### Selection of crystals of space group Pmmm that contain oxygen by minimum direct gap

Which of 11 crystals of space group Pmmm that contain oxygen has a minimum direct gap of 3.54 eV, within a tolerance of 0.09 eV? To answer this, the minimum direct gap is computed for each candidate in turn with PBE in CP2K.

Previous calculations have established the mean nearest-neighbour distance of each candidate, and these values are summarized in the table.

```
candidate	mean nearest-neighbour distance (Å)
HfTi2SiO8	1.9240
BaSrHfTiO6	2.1797
BaCaZrHfO6	2.2436
TiGeO4	1.9320
BaMgZrHfO6	2.2349
HfTiO4	2.0128
Si3GeO8	1.7992
Hf2SiGeO8	1.9338
ZrHfTi2O8	2.0179
BaSrZrHfO6	2.2546
TiSi2SnO8	1.8655
```

Among crystals of space group Pmmm that contain oxygen, previous calculations indicate that a larger mean nearest-neighbour distance generally accompanies a larger minimum direct gap. The search is directed accordingly. The search begins with TiGeO4, for which the calculation gives 1.19 eV. This result is too low, so a crystal with a larger mean nearest-neighbour distance is taken next: BaSrZrHfO6, whose mean nearest-neighbour distance is 2.2546 Å. It gives 3.49 eV. This crystal thus satisfies the condition of the search, which ends here.